Which of the crystals that contain zirconium has the wanted Debye temperature

This search looks among 12 crystals that contain zirconium for a Debye temperature of 650.53 K, within 10.00 K, calculating one candidate at a time with MACE-MPA-0 in MACE.

From earlier calculations, the volume per atom is known for every candidate:

```
candidate,structure,volume per atom (Å³)
ZrGe3O8,Cmmm,10.60
ZrHf3Si4,Pc,17.16
ZrTaC,P3m1,15.12
Zr2HfNbO8,P2/m,11.06
Zr3NbO8,Pmmm,11.19
Zr3Al2MoN2,P3m1,15.67
ZrHfN2,P4/mmm,11.94
K2ZrRuO6,Fm-3m,13.41
ScZrAgHg5,Amm2,21.58
Zr3Ge3N8,R3,12.99
ZrVMoSi6,P2,14.22
ZrTi2MoGe4,C2/m,17.66
```

Among crystals that contain zirconium, a larger volume per atom has mostly gone with a lower Debye temperature in earlier results. The search uses this as a guide.

For the first candidate, ZrTaC, the result is 293.76 K. ZrGe3O8 follows, as its volume per atom of 10.60 Å³ is smaller and the last result was too low. The result is 643.16 K. The search is complete, since this crystal's result is within the tolerance.